Minimum direct gap screening across crystals of space group Pm

Question: which of 11 crystals of space group Pm has a minimum direct gap of 1.69 eV, within 0.05 eV? The minimum direct gap is calculated with rev-vdW-DF2 in VASP, one candidate at a time.

The candidates and their volume per atom, taken from earlier calculations:

```
candidate  volume per atom (Å³)
Mo4Te3Se5                22.429
Sn4SeS3                  25.393
Mo4Te5Se3                23.481
Zn3SnS4                  24.114
SnPb3O4                  19.188
Ag2C2SN2O                17.206
WMoTe3Se                 24.308
MoTeSe                   23.005
HfPtSe3S                 22.220
Au2C2SN2O                17.825
Cu2C2SN2O                15.658
```

In earlier results for crystals of space group Pm, volume per atom and minimum direct gap mostly move in opposite directions, with a larger volume per atom corresponding to a smaller minimum direct gap. Candidates are chosen accordingly. First, Au2C2SN2O is calculated, giving 1.83 eV. Above target, so the next choice is SnPb3O4, with a larger volume per atom of 19.188 Å³. It yields 1.66 eV. This meets the target within the tolerance, and the search among the crystals ends here.